To see where the lattice parameter c of Ga4In2Se3S3 (Cm) comes to 8.3370 Å within 0.0070 Å, I varied the share of Ga replaced by Si and calculated each case with r2SCAN+D3(BJ) in VASP 6.6.1. Of all the settings, only 0, 8.33, 12.5 and 25 % are open to me for runs.

At 8.33 %, the first result was 8.2843 Å. This was too low. To see which way the value moves, I ran 12.5 % as well and got 8.2756 Å.

Wrong direction. On the other side, at 0 %, I got 8.3348 Å. This meets the target of 8.3370 Å within the tolerance, and I ended the search after three runs.

Below are all the runs I just described, in the order I made them.

| share replaced (%) | c (Å) |
|---|---|
| 8.33 | 8.2843 |
| 12.5 | 8.2756 |
| 0 | 8.3348 |